The question is at which strain along [010] under uniaxial stress the uniaxial stress of Ga5As3P2 (Imm2) reaches -2.477 GPa, within 0.200 GPa. Calculations with PBEsol in VASP 6.6.1 answer it. Values can be obtained at -2, -1, +1 and +2 %, but not in between.

The first run, at +1 %, gives 1.210 GPa.

So far the value is too high. It is known that more stretching needs more tensile stress. The search therefore moves to -2 %, which gives -2.553 GPa.

This is within the tolerance. The search ends here.

Interpolation between the runs puts the exact value of -2.477 GPa at about -1.94 %.